## Screening crystals that contain copper by maximum zone-centre phonon frequency without LO shift

I wanted to find, among 9 crystals that contain copper, one with a maximum zone-centre phonon frequency without LO shift of 861.74 cm⁻¹ give or take 10.00 cm⁻¹. Each candidate was calculated in turn with r2SCAN+D3(BJ)-ATM in the unnamed code.

Earlier calculations give the volume per atom of each candidate, listed in the table below.

| candidate | structure | volume per atom (Å³) |
|---|---|---|
| TaCu3S4 | P-43m | 20.271 |
| VCu3S4 | P-43m | 19.026 |
| GaCuO2 | R-3m | 10.821 |
| AlCuSe2 | P6_3/mmc | 21.653 |
| AlCuS2 | P6_3/mmc | 18.271 |
| LaCuO2 | P6_3/mmc | 17.961 |
| AlCuO2 | P6_3/mmc | 9.823 |
| CuScO2 | P6_3/mmc | 12.612 |
| Ba2CuO2F | R-3m | 21.249 |

For crystals that contain copper, earlier results show that those with a larger volume per atom mostly have a lower maximum zone-centre phonon frequency without LO shift, so I used that to guide the choice.

1. The first candidate is LaCuO2, and its maximum zone-centre phonon frequency without LO shift comes out as 715.02 cm⁻¹.
2. To bring the value up, CuScO2 is chosen for its smaller volume per atom (12.612 Å³). Result: 752.25 cm⁻¹.
3. That is too low. The next candidate has a smaller volume per atom. It is AlCuO2, at 9.823 Å³, and it gives 868.60 cm⁻¹.

This crystal is the one I was searching for.